This search asks at which strain along [001] under uniaxial stress the volume per atom of CaF2 (fluorite) reaches 13.889 Å³, within 0.008 Å³. PBE calculations in GPAW answer it. Runs exist only at the following settings: -1, -0.5, 0, +0.5 and +1 %.

At 0 %, the first calculation yields 13.972 Å³. Because the value is too high and stretching a crystal usually gives it more volume, the search chooses −0.5 % next. That run returns 13.931 Å³.

A linear estimate from the last two runs puts the target near −1.01 %. We run at −1 %, the closest setting available, and obtain 13.890 Å³. The target, 13.889 Å³, is reached within the tolerance, and the search stops.